### Searching crystals of space group C2/m for a wanted band gap

The task is to find, among 9 crystals of space group C2/m, a crystal with a band gap of 0.553 eV give or take 0.080 eV. We work through the candidates one by one, using PBEsol in CP2K. For the geometry, we relied on structures that had already been relaxed with PBE.

The mean atomic mass of the candidates is already available and is listed here.

\begin{tabular}{lr}
\hline
candidate & mean atomic mass (u) \\
\hline
ZnSnO3 & 46 \\
NbAsP & 66 \\
Ca2ZrTeO6 & 39 \\
Mg5ZnO6 & 24 \\
Al3CoNiPt & 66 \\
NiCu5 & 63 \\
YScAlN3 & 34 \\
Ga2O3 & 37 \\
Cu5Pd & 71 \\
\hline
\end{tabular}

Earlier results for crystals of space group C2/m show that those with a higher mean atomic mass mostly have a smaller band gap. We use this to guide the choice among the candidates.

First up is Ga2O3. Its band gap is 1.782 eV. That is too high, so next we take a crystal with a higher mean atomic mass: NiCu5, whose mean atomic mass is 63 u. It gives 0.000 eV. We are too low, which points to a crystal with a lower mean atomic mass. With 46 u, ZnSnO3 fits, and it gives 0.500 eV. That makes this crystal the one we wanted, and the search is done.